### Screening crystals that contain rhodium for a target value of the density

From 12 crystals that contain rhodium, a crystal is to be identified whose density is 10.2 g/cm³, within 0.2 g/cm³. The density is obtained one candidate at a time from PET-OMat-S calculations in UPET. The mean atomic mass is known for every candidate and is given in the following table.

```
candidate      structure  mean atomic mass (u)
Al2NiRh             P3m1                    54
NbAlRhRu            P4mm                    81
Al8CoPtRh4Ru2       I4mm                    68
Co3RhRu               Cm                    76
Al3Rh2Ru          P4/mmm                    65
Rh4SbAs             R-3m                   101
Y3ScRh4            Im-3m                    90
VRh2Sn            I4/mmm                    94
Al2CuRh           P4/mmm                    55
Mn2CoRh          Heusler                    68
MgRhGe3             I4mm                    69
MnRh              P4/mmm                    79
```

Among crystals that contain rhodium, a higher mean atomic mass has in earlier results mostly gone with a higher density, and the search is guided accordingly.

The first candidate is Mn2CoRh, whose density comes out as 8.8 g/cm³.

As the value falls short of the target, the next candidate should have a higher mean atomic mass. This is NbAlRhRu, at 81 u, which gives 9.0 g/cm³.

The value is too low. Taking VRh2Sn next, whose mean atomic mass is 94 u and thus higher, gives 10.1 g/cm³.

This crystal is therefore the one sought, and the search ends.